Reaching a target minimum direct gap for WMoTe2Se2 (P3m1) by adjusting the biaxial strain in the (0001) plane

Which biaxial strain in the (0001) plane gives WMoTe2Se2 (P3m1) a minimum direct gap of 1.258 eV? We accept any result within 0.040 eV. To find out, we run GLLB-SC calculations in GPAW. Keep in mind how the structures were prepared. They were relaxed earlier with rev-vdW-DF2. Keep in mind that only a few settings are available. They are -1.5, 0, +1.5 and +3 %.

At +1.5 %, the first calculation yields 1.165 eV. The value falls short of the target. To learn which way to go, we need another point. At 0 % we obtain 1.346 eV. The settings 0 % and +1.5 % are neighbours. The target of 1.258 eV lies between their results. Neither result is within the tolerance, though. The closer one is 0 %, with 1.346 eV. A straight line between the two results reaches the target at about +0.7 %.